Search for RbHf2GaO6 (P4/mmm): at what biaxial strain in the (110) plane is the density equal to 6.74 g/cm³, within 0.02 g/cm³? Each run is a PBEsol calculation in VASP. Runs are available only at 0, +1.5, +3 and +4.5 %.

At 0 %, the first run gives 7.04 g/cm³.

The value so far is too high. Since stretching a crystal usually lowers its density, the next setting is +3 %. It gives 6.74 g/cm³. This is within the tolerance. The search ends.